The search concerns ScSbTe2Se (single layer) and asks which biaxial strain in its plane brings its maximum zone-centre phonon frequency without LO shift to 240.4 cm⁻¹, within 1.0 cm⁻¹. The answer is obtained from PBEsol calculations in the unnamed plane-wave code. Calculations are available only at 0, +1, +2 and +4 %.

Initially, a run is made at 0 %. It returns 251.6 cm⁻¹.

A value that is too high at the very edge of the range leaves only one direction open. Accordingly, +2 % is tried next, with a result of 240.0 cm⁻¹.

With this result inside the tolerance, the search is complete after two runs.